Search among crystals of three elements for a set maximum zone-centre phonon frequency without LO shift

Using VASP 6.6.1 with LDA, candidates among 10 crystals of three elements are calculated one by one until one has a maximum zone-centre phonon frequency without LO shift of 299.17 cm⁻¹, within 20.00 cm⁻¹. Earlier calculations give the mean nearest-neighbour distance of each candidate:

| candidate | mean nearest-neighbour distance (Å) |
|---|---|
| LaYO3 (P-3m1) | 2.32 |
| WSiO4 (Cmmm) | 1.80 |
| Mg4Te3Se (P3m1) | 2.68 |
| Mg3ZnSe4 (P4/mmm) | 2.65 |
| ScAlO3 (R-3c) | 1.90 |
| Li2ICl (R-3m) | 2.66 |
| In2CS (P3m1) | 2.25 |
| YScN2 (P4/mmm) | 2.32 |
| Sc3CuO (Pm-3m) | 2.30 |
| TiSnO3 (cubic perovskite) | 2.10 |

Among crystals of three elements, a larger mean nearest-neighbour distance mostly goes with a lower maximum zone-centre phonon frequency without LO shift, according to earlier results. The choice follows this. Run 1 is Li2ICl. Result: 356.27 cm⁻¹. To bring the value down, Mg4Te3Se is chosen (mean nearest-neighbour distance 2.68 Å, larger). Result: 308.59 cm⁻¹. It meets the target of 299.17 cm⁻¹. This is the crystal sought.